Calculations with PET-MAD-S 1.6 in UPET are used to determine the share of Se replaced by Te at which PbSe (rock salt) reaches a mean nearest-neighbour distance of 3.122 Å, allowing a deviation of 0.010 Å. Calculations are available only at 0, 25, 50, 75 and 100 %, so the answer can be given only in terms of these settings.

Starting at 0 %, the first run returns 3.093 Å. The opening run used a setting at the limit of the range, and its value turned out to be too low. This left only one side of the range open, so the search moved on to 25 %, where the value was 3.144 Å. The search ends without a setting that meets the tolerance. The target of 3.122 Å lies between the results at the neighbouring settings 0 % and 25 %, yet neither comes close enough, the nearer being 25 % with 3.144 Å. A straight line between the two results would reach the target at about 14 %.